### Search over pressure for a target band gap in MgO (rock salt)

We look for the pressure that gives MgO (rock salt) a band gap of 7.87 eV, to within 0.04 eV, using G0W0@PBE in ABINIT. The structures come from an earlier relaxation with r2SCAN, a different method from the one used here. The only settings we can calculate are 0, 3, 6 and 9 GPa.

We begin with 9 GPa, which yields 7.96 eV. The value from the first run, at an end of the range, is too high. The search therefore continues on the remaining side with 3 GPa, and the result is 7.56 eV. The runs at 3 GPa and 9 GPa enclose the target. At 6 GPa, between the two, we obtain 7.76 eV. No setting meets the target. The neighbouring settings 6 GPa and 9 GPa bracket 7.87 eV, yet both miss the tolerance. 9 GPa comes closest at 7.96 eV, and linear interpolation puts the target near 7.7 GPa.